The aim is to establish, by EAM calculations in LAMMPS, the biaxial strain in the (111) plane at which the volume per atom of W (bcc) equals 15.458 Å³ to within 0.040 Å³. Runs are limited to -2, -1, 0, +1 and +2 %, and no intermediate settings are available.

At -2 % the result is 15.131 Å³.

The result stands too low, and stretching a crystal usually gives it more volume. On that basis 0 % is chosen next and gives 15.480 Å³.

The value falls within tolerance, which concludes the search after two runs.